**Search over biaxial strain in its plane for a target band gap of W2SeS3 (single layer)**

The band gap of W2SeS3 (single layer) was to be brought to 1.336 eV, within 0.040 eV, by choice of the biaxial strain in its plane. The runs used PBE in GPAW 26.7.0. Only the settings 0, +1, +2 and +4 % were available for the runs.

The search began at 0 %, which gave 1.737 eV.

With the first run already at the end of the available settings and its result too high, only one side was left to search. The run at +2 % followed and gave 1.335 eV. With this the target was reached within the tolerance. The search took two runs in total.